At which biaxial strain in the (001) plane does the maximum atomic spin moment of Fe2Co (Fmmm) come to 2.681 μB, to within 0.004 μB? We answer this question with r2SCAN calculations in VASP 6.6.1. The structures on which these results rest had been relaxed with PBE beforehand. Only the settings -3, -2, -1 and 0 % may be used for runs. Intermediate values are not accessible.

The calculation at 0 %, our starting point, gives 2.762 μB. The first run was made at the extreme setting, and the value obtained is too high. Only settings on one side remain, so −2 % is taken next. It gives 2.705 μB.

A straight line through the last two runs reaches the target at about −2.8 %. The nearest available setting is −3 %, which gives 2.679 μB. The result is within the tolerance, so the target of 2.681 μB is met and no further runs are needed.

The following table gathers the runs just described, arranged in the order in which they were performed.

| strain (%) | max. spin moment of an atom (μB) |
|---|---|
| 0 | 2.762 |
| −2 | 2.705 |
| −3 | 2.679 |